Question: at which biaxial strain in the (11-20) plane does the volume per atom of NbVC (P3m1) reach 12.804 Å³, within 0.050 Å³? Calculations with vdW-DF-cx in SIESTA answer it. Runs are possible only at the following settings: 0, +1.5, +3 and +4.5 %.

First run: +4.5 %, giving 13.193 Å³. So far the value is too high, and stretching a crystal usually gives it more volume. Hence the next run uses +1.5 %. Result: 12.630 Å³.

By a straight line through the last two points, the target lies at about +2.4 %. +3 % is nearest and gives 12.901 Å³. The search ends without a match. Between +1.5 % and +3 % the result passes through 12.804 Å³, but neither run falls within the tolerance. +3 % comes closest with 12.901 Å³, and a straight line between the two results suggests about +2.5 %.

All runs described above, in the order they were made:

| strain (%) | volume per atom (Å³) |
|---|---|
| 4.5 | 13.193 |
| 1.5 | 12.630 |
| 3 | 12.901 |